Searching among crystals that contain nitrogen for a given elastic constant C33

To find an elastic constant C33 of 523 GPa, within 20 GPa, among 10 crystals that contain nitrogen, we calculate the elastic constant C33 of single candidates in turn, with PET-OMAD-S in UPET 0.3.1. Earlier calculations give the following values of formation energy for the candidates.

```
candidate          formation energy (eV/atom)
TiSnN2 (R-3m)                          -0.612
Li3AgH8N4 (I-4)                        -0.415
Zr2Nb3N5 (R-3m)                        -1.494
Zr3Hf3RuN7 (I4mm)                      -1.619
Al2InB3N6 (P3m1)                       -0.680
Ga4In3As5N2 (R3m)                      -0.065
TaAgN2 (R-3m)                          -0.407
Ta3Nb2VN6 (P321)                       -1.290
GaAlN2 (P4/mmm)                        -0.760
AlWN2 (P3m1)                           -0.769
```

Earlier results for crystals that contain nitrogen show that those with a higher formation energy mostly have a lower elastic constant C33. We use this to guide the choice. Starting with TiSnN2, we obtain 308 GPa. We fall short of the target, so the next candidate is Zr2Nb3N5, with a lower formation energy of -1.494 eV/atom. Its result is 358 GPa. The result is below the target. We therefore try Zr3Hf3RuN7, with a lower formation energy of -1.619 eV/atom, and obtain 521 GPa. This is the crystal we were looking for, and the search ends here after three runs.